Among 10 crystals of space group P4mm, a crystal with a refractive index of 2.17 within 0.03 is sought. The refractive index is obtained for one candidate after another from PBE calculations in Quantum ESPRESSO.

Values of the band gap from earlier calculations are available for all candidates and are tabulated below.

| candidate | band gap (eV) |
|---|---|
| CsRbClF | 4.8 |
| Cs2Na2TeS | 2.0 |
| KNaLi2Se2 | 2.2 |
| Ba2IBrF2 | 4.4 |
| SrTiO3 | 1.9 |
| CaTiO3 | 2.4 |
| HfPbO3 | 2.3 |
| RbNaHI | 3.3 |
| TiGeO3 | 1.8 |
| BaTiO3 | 1.8 |

Previous results for crystals of space group P4mm suggest that a larger band gap is mostly accompanied by a lower refractive index. The next candidate is chosen on this basis.

A first calculation, for RbNaHI, gives 1.67. With the result too low, a candidate with a smaller band gap is selected, namely TiGeO3 at 1.8 eV. It yields 2.39. A linear estimate from the last two results places the target near a band gap of 2.3 eV. The closest remaining candidate is HfPbO3, at 2.3 eV. Its result is 2.43. Against the expected tendency, HfPbO3 gives a result further from the target. The band gap evidently does not determine the outcome on its own, and the search proceeds. With the result too high, a candidate with a larger band gap is selected, namely CaTiO3 at 2.4 eV. It yields 2.18. The search concludes with CaTiO3, whose value of 2.18 is within tolerance of the target of 2.17.